### Finding the biaxial strain in the (111) plane at which LaAlO3 (cubic perovskite) reaches a target mean nearest-neighbour distance

The aim was to find the biaxial strain in the (111) plane that brings the mean nearest-neighbour distance of LaAlO3 (cubic perovskite) to 2.0781 Å, within a tolerance of 0.0020 Å, on the basis of MACE-MPA-0 calculations carried out in MACE. Runs can be carried out only at -2.4, -1.2, 0, +1.2 and +2.4 %, with no intermediate settings.

Starting at 0 %, we obtain 2.0653 Å. So far the value is too low. It is known that stretching a crystal usually moves its atoms apart, and the search therefore continues with +1.2 %, for which we obtain 2.0743 Å.

The last step went in the right direction but not far enough, so we continued further to +2.4 %, which gives 2.0838 Å. The search ends without a setting inside the tolerance. The neighbouring settings +1.2 % and +2.4 % give results on either side of 2.0781 Å, and of these, +1.2 % is the closer, with 2.0743 Å. Linear interpolation between the two gives about +1.7 % for the target.